This part of the data set asks which of 8 crystals that contain magnesium has an effective electron mass of 0.33 mₑ, within 0.01 mₑ. The effective electron mass is calculated for one candidate at a time with LDA in SIESTA 5.4.2. The crystal structures had been relaxed with PBEsol before these calculations were made. Previous calculations provide the band gap of each candidate. They are summarised in the table below.

| candidate | structure | band gap (eV) |
|---|---|---|
| MgZnGe2O6 | R3 | 2.94 |
| MgZn2Cd2Te5 | Imm2 | 1.06 |
| MgZn2O3 | Cmc2_1 | 1.64 |
| MgZnSe2 | P3m1 | 1.67 |
| Mg4ZnO5 | Immm | 3.34 |
| MgZnCdHgS4 | P3 | 1.15 |
| MgZn6CdO8 | Cm | 0.92 |
| Mg2Cd4Te3S3 | P3m1 | 0.30 |

For crystals that contain magnesium, the band gap and the effective electron mass have mostly risen together in earlier results. Those with a larger band gap tend to have a larger effective electron mass, and this guides the choice. The search begins with Mg2Cd4Te3S3, which gives 0.11 mₑ. The last result is too low, so a crystal with a larger band gap is next: MgZnGe2O6, whose band gap is 2.94 eV. It gives 0.27 mₑ. Too low, so the next choice is Mg4ZnO5, whose band gap is larger (3.34 eV). The result is 0.33 mₑ. This is the crystal that was looked for, found after three runs.